Dependence of the mean nearest-neighbour distance of ZrTi3N4 (C2/m) on share of Ti replaced by Hf

A search was made for the share of Ti replaced by Hf that brought the mean nearest-neighbour distance of ZrTi3N4 (C2/m) to 2.22 Å, within 0.01 Å, using calculations with MACE-MPA-0 in MACE 0.3.16. The calculations were restricted to 0, 33.3, 66.7 and 100 %, and no other settings were available.

Starting at 33.3 %, the calculation gave a value of 2.18 Å. Being too low, the result called for a second run, since one run alone did not indicate the direction. At 100 %, the value was 2.26 Å.

A linear estimate from the last two runs placed the target near 67 %. The run was made at the closest available setting, 66.7 %, and gave 2.22 Å. This value satisfied the tolerance set for the target, and the search finished after three runs in total.